**Crystals of space group R3m screened by maximum zone-centre phonon frequency without LO shift**

We have 13 crystals of space group R3m to choose from. We want one with a maximum zone-centre phonon frequency without LO shift of 509.9 cm⁻¹, give or take 20.0 cm⁻¹. Each candidate is calculated in turn with SevenNet-l3i5 in SevenNet 0.13.0.

Earlier calculations give the bulk modulus of each candidate. Here they are.

| candidate | bulk modulus (GPa) |
|---|---|
| Ti3NbCo8 | 184.1 |
| GaHgSbS | 35.2 |
| InNiAg2Au | 105.4 |
| Zr7NbC4 | 120.0 |
| Ga2In3AsP4 | 60.2 |
| ZrHfSiC | 159.3 |
| TaWC | 213.4 |
| CoCu2Pt | 177.8 |
| GaIn3Sb2As2 | 40.2 |
| Hf4CrCN4 | 232.8 |
| Ga5SbAs3P | 60.2 |
| AlIn4P5 | 63.4 |
| Y2Sc2AlN5 | 178.8 |

We can lean on earlier results for crystals of space group R3m. In those, crystals with a higher bulk modulus mostly had a higher maximum zone-centre phonon frequency without LO shift. The choice follows this trend.

1. We begin with Ti3NbCo8 and get 331.1 cm⁻¹.
2. Too low. The next candidate should have a higher bulk modulus. We choose Hf4CrCN4, whose bulk modulus is 232.8 GPa, and get 565.8 cm⁻¹.
3. A straight line through the last two results puts the target at a bulk modulus of about 221.2 GPa. Of the crystals left, TaWC comes nearest, at 213.4 GPa. It gives 506.2 cm⁻¹.

That is close enough to 509.9 cm⁻¹. This crystal is the one we wanted.